## Screening of crystals that contain phosphorus by width of the top valence band

From a set of 12 crystals that contain phosphorus, a crystal with a width of the top valence band of 0.94 eV, allowing a deviation of 0.20 eV, is to be found. Each candidate is calculated individually in the unnamed code at the r2SCAN level. Values of volume per atom from earlier calculations are given for each candidate in the following table.

| candidate | volume per atom (Å³) |
|---|---|
| YP (zinc blende) | 31.1 |
| CdSiP2 (chalcopyrite) | 21.2 |
| ZnSnP2 (chalcopyrite) | 22.6 |
| InP (zinc blende) | 25.8 |
| AlP (zinc blende) | 20.6 |
| K3P (P6_3/mmc) | 35.0 |
| GaP (zinc blende) | 20.2 |
| ZnSiP2 (chalcopyrite) | 18.9 |
| BP (wurtzite) | 11.7 |
| ZnGeP2 (chalcopyrite) | 19.9 |
| BP (zinc blende) | 11.7 |
| InP (wurtzite) | 25.7 |

In earlier results for crystals that contain phosphorus, the width of the top valence band is mostly smaller when the volume per atom is larger. The selection of candidates is based on this.

The search starts with InP (zinc blende), which gives 2.90 eV. This result is above the target, so a crystal with a larger volume per atom is taken next: K3P, whose volume per atom is 35.0 Å³. It gives 0.30 eV. From the last two results, a linear estimate points to a volume per atom of roughly 32.7 Å³. Among those left, YP is closest with 31.1 Å³. It returns 0.82 eV. With this result inside the tolerance, the crystal is identified as the one sought, after three runs.